Exercise: which of 14 crystals that contain indium has a transverse speed of sound of 1.7 km/s, within 0.1 km/s? The transverse speed of sound is calculated with PW91 in SIESTA 5.4.2, one candidate at a time. From earlier calculations, the candidates have the following values of mean nearest-neighbour distance.

<table>
<tr><th>candidate</th><th>mean nearest-neighbour distance (Å)</th></tr>
<tr><td>InP (wurtzite)</td><td>2.589</td></tr>
<tr><td>ScInN2 (R-3m)</td><td>2.291</td></tr>
<tr><td>LuAlIn2 (P4/mmm)</td><td>3.158</td></tr>
<tr><td>MgZnIn4O8 (F-43m)</td><td>2.107</td></tr>
<tr><td>Li2InNi (F-43m)</td><td>2.692</td></tr>
<tr><td>ScInO3 (R3c)</td><td>2.094</td></tr>
<tr><td>Li2In (Cmcm)</td><td>2.844</td></tr>
<tr><td>InAs (zinc blende)</td><td>2.685</td></tr>
<tr><td>Sc2InN3 (P-3m1)</td><td>2.273</td></tr>
<tr><td>LuGaIn2 (P4/mmm)</td><td>3.152</td></tr>
<tr><td>Sc2InN3 (I4/mmm)</td><td>2.233</td></tr>
<tr><td>YAlIn2N4 (Cmmm)</td><td>2.231</td></tr>
<tr><td>AlIn2SbAs2 (I-4m2)</td><td>2.642</td></tr>
<tr><td>AlInO3 (R3m)</td><td>1.964</td></tr>
</table>

Use the trend found earlier for crystals that contain indium: a larger mean nearest-neighbour distance mostly means a lower transverse speed of sound.

Candidate 1 is YAlIn2N4, which gives 3.7 km/s.

Too high, so the next pick has a larger mean nearest-neighbour distance: LuGaIn2, 3.152 Å, giving 1.7 km/s.

This crystal meets the tolerance and ends the search.